**Finding the biaxial strain in the (0001) plane that gives Mg5Zn3O8 (R3m) a chosen in-plane stress**

Let's find the biaxial strain in the (0001) plane at which the in-plane stress of Mg5Zn3O8 (R3m) hits 2.67 GPa, within 0.40 GPa. We use LAMMPS with rigid-ion Morse for each run. The list of possible settings is short: -1, -0.5, +0.5 and +1 %. Nothing outside that list can be run.

A first run at +1 % gives 3.63 GPa. The result is too high. It helps to recall that more stretching needs more tensile stress. Following that, we try +0.5 %, which gives 1.85 GPa. We end up with +0.5 % and +1 %, two neighbouring settings whose results bracket 2.67 GPa without either falling within the tolerance. The closer one is +0.5 %, at 1.85 GPa. A straight line between them crosses the target at about +0.73 %.